### Screening crystals of space group R3 that contain oxygen for a crystal with a given shear modulus

We search among 13 crystals of space group R3 that contain oxygen for a crystal with a shear modulus of 15 GPa, within 3 GPa. We calculate the shear modulus for one candidate at a time with MACE-MPA-0 in MACE.

We list the formation energy of all candidates, taken from earlier calculations, in the table below.

```
candidate   formation energy (eV/atom)
Na2NbSbO6                       −2.155
Ta2PbO6                         −2.718
Sc5Ga3O12                       −3.014
ZnSnBi2O6                       −1.516
BaScAlB2O7                      −3.057
LaScRu2O6                       −2.196
KNaTaNbO6                       −2.685
ScGaO3                          −2.733
LaLuSc2O6                       −3.575
ScTiAl2O6                       −3.189
Y3AlO6                          −3.464
NaZr2BiO6                       −2.717
Al3InO6                         −2.753
```

The choice of candidates follows a trend seen in earlier results for crystals of space group R3 that contain oxygen. In these, a higher formation energy usually comes with a lower shear modulus.

1. KNaTaNbO6 comes first, with a calculated shear modulus of 35 GPa.
2. The value exceeds the target. We therefore choose LaScRu2O6, whose formation energy is higher at −2.196 eV/atom, and obtain 33 GPa.
3. A higher formation energy should lower the result, so we calculate Na2NbSbO6, with −2.155 eV/atom, and find 34 GPa.
4. With Na2NbSbO6, the value moves the wrong way, which shows that factors besides the formation energy matter. We proceed with further candidates. Since the result is too high, the next candidate has a higher formation energy. ZnSnBi2O6 (−1.516 eV/atom) gives 16 GPa.

With this result inside the tolerance, the search identifies this crystal and concludes after four runs.